## Searching crystals that contain niobium for a chosen formation energy

The search ran over 14 crystals that contain niobium, looking for a formation energy of −2.33 eV/atom within 0.10 eV/atom. Candidates were calculated one after another with r2SCAN in VASP. For every candidate the mean atomic mass was on hand from the start, listed in the table below.

| candidate | structure | mean atomic mass (u) |
|---|---|---|
| HfNb2Mo3N6 | P3m1 | 61 |
| ZrNbAu2 | Amm2 | 145 |
| NbWO4 | Pmn2_1 | 57 |
| TiNbCN | C2/m | 42 |
| TiNbMo2Si8 | Pm | 46 |
| Hf2TiNbO8 | Cmm2 | 52 |
| NbMoAs4 | P2/m | 81 |
| K3TaNb2O9 | Amm2 | 42 |
| Hf2Nb2CN3 | Pm | 75 |
| Hf3Ti2NbN6 | C2/m | 67 |
| LaNbO3 | cubic perovskite | 56 |
| NbPt2Si3 | Pmc2_1 | 95 |
| TaNbAl2O8 | Immm | 38 |
| TiTa2Nb3N6 | P3m1 | 64 |

We relied on a trend from earlier results for crystals that contain niobium: a higher mean atomic mass mostly came with a higher formation energy.

The first candidate was K3TaNb2O9, and its formation energy came out as −2.87 eV/atom. With the result below the target, we chose LaNbO3, which had a higher mean atomic mass at 56 u, and got −3.03 eV/atom. LaNbO3 broke the rule of thumb and moved away from the target, so more than mean atomic mass was at play. The search went on. Since the result was below the target, we moved to a higher mean atomic mass and took Hf3Ti2NbN6 (67 u), which gave −1.84 eV/atom. We drew a straight line through the last two points, which hit the target at a mean atomic mass of about 62 u. The closest remaining candidate was HfNb2Mo3N6 (61 u), and it came out at −0.89 eV/atom. For HfNb2Mo3N6 the value went the wrong way, which showed that mean atomic mass did not tell the whole story. The search continued. To bring the value down, the next pick had a lower mean atomic mass. It was NbWO4, whose mean atomic mass was 57 u, and the result was −2.39 eV/atom. So this crystal was the one, and the search ended.